The question was what biaxial strain in the (0001) plane brings the minimum direct gap of LiAlS2 (P3m1) to 1.578 eV, give or take 0.020 eV. I searched for the answer with PBEsol in Quantum ESPRESSO 7.5. The settings available to me are -3, -1.5, 0, +1.5 and +3 %, and nothing in between.

I began with 0 %, which gave 1.493 eV. That is too low, and from one run I couldn't tell which way to go, so I tried +1.5 % next. It gave 1.385 eV. From a linear estimate based on the last two results, the target should lie near −1.2 %. I ran the closest available setting, −1.5 %, and got 1.590 eV. So −1.5 % is the answer, with 1.590 eV. I needed three runs to get there.